We want to find the strain along [1-100] under uniaxial stress at which the uniaxial stress of ZrSnSeS3 (P3m1) comes to -0.9 GPa, to within 0.2 GPa, using PET-OMat-S+D3(BJ) calculations in UPET 0.3.1. Only the settings -1.5, -0.75, +0.75 and +1.5 % are available for runs.

A first run at +1.5 % yields 1.7 GPa.

Our current value was too high. Physics helps here: more stretching needs more tensile stress. That fixes the side of the next setting, -0.75 %, and the run there gave -0.9 GPa.

That meets the target of -0.9 GPa within the tolerance, which ends the search after two runs.